**Screening crystals with the antifluorite structure by effective electron mass**

Problem: which of 10 crystals with the antifluorite structure has an effective electron mass of 0.37 mₑ, within 0.01 mₑ? The effective electron mass is calculated with PBE in FLEUR MaX-R8.1, one candidate at a time. The crystal structures had been relaxed with PBEsol beforehand.

The table gives the band gap of the candidates, taken from earlier calculations.

| candidate | band gap (eV) |
|---|---|
| Na2Te | 2.13 |
| Na2S | 2.54 |
| Na2Se | 2.10 |
| K2S | 2.48 |
| Na2O | 2.00 |
| Li2S | 3.38 |
| K2Te | 2.25 |
| Rb2S | 2.12 |
| K2Se | 2.20 |
| Li2Se | 2.96 |

Earlier results for crystals with the antifluorite structure show that those with a larger band gap mostly have a larger effective electron mass. This guides the choice of the next candidate. The first candidate is K2Te. Its effective electron mass comes out at 0.30 mₑ. Too low. Next is a crystal with a larger band gap, namely Li2Se (2.96 eV), which gives 0.37 mₑ. This is the crystal that was looked for. The search took two runs.